## Setting the volume per atom of BaSrTiSnO6 (Pmmm) through the strain along [001] under uniaxial stress

Which strain along [001] under uniaxial stress brings the volume per atom of BaSrTiSnO6 (Pmmm) to 13.10 Å³? We accept anything within 0.01 Å³. To find out, we run PBEsol in VASP. Nothing between the listed points is computed. The available settings are 0, +0.5, +1 and +1.5 %.

We start at 0 %. The result is 13.00 Å³. The value came out too low. What we know is that stretching a crystal usually gives it more volume. So +1 % is the sensible next step. It gives 13.07 Å³. Draw a straight line through the last two runs. It hits the target at about +1.43 %. The nearest setting we can use is +1.5 %, and it gives 13.10 Å³. This meets the target 13.10 Å³ within the tolerance. No more runs are needed.